For TiCl2 (CdI2 type), we look for the pressure that brings the volume per atom to 18.1 Å³, allowing a tolerance of 0.1 Å³. Each run is a calculation with PBE+D3(BJ) in VASP. It is worth stating the constraint explicitly: the only settings available for runs are 0, 0.5, 1 and 1.5 GPa.

A first run at 0 GPa yields 18.9 Å³.

The value so far is too high. Since pressure lowers the volume per atom, the next setting should lie on the side this indicates, and so we take 1 GPa, which gives 18.4 Å³.

A linear estimate from the last two runs puts the target at roughly 1.60 GPa. The nearest setting is 1.5 GPa, which gives 18.1 Å³.

With this the target of 18.1 Å³ is reached within the tolerance, and the search ends after three runs.